Which of 13 crystals that contain titanium has a density of 2.40 g/cm³ within 0.20 g/cm³? Candidates are calculated one after the other with vdW-DF-cx in SIESTA 5.4.2. The following table lists the candidates with their mean atomic masses, which are known beforehand.

| candidate | mean atomic mass (u) |
|---|---|
| TiPbSeO2 (P4/mmm) | 73.21 |
| CaTiO3 (cubic perovskite) | 27.19 |
| Ti3Cu (Pm-3n) | 51.79 |
| TiBr2Cl2 (P2) | 55.71 |
| TiSi (Pnma) | 37.98 |
| TiWO4 (Pmn2_1) | 49.28 |
| TiTaPb2O6 (P4/mmm) | 73.92 |
| PbTiO3 (P4mm) | 60.61 |
| TiWO5 (I4mm) | 44.53 |
| TiSi2 (Cmcm) | 34.68 |
| TiNiP2S6 (C2) | 36.09 |
| ZrTiV4Si12 (P2) | 37.77 |
| TiO2 (P6_222) | 26.62 |

Earlier results show that densities of crystals that contain titanium mostly rise with their mean atomic masses. The choice of candidates follows this. The search starts with TiWO4, which gives 7.57 g/cm³. Above target. Next is TiO2, with a lower mean atomic mass (26.62 u). Result: 2.28 g/cm³. This meets the target of 2.40 g/cm³, so the search ends with this crystal after two runs.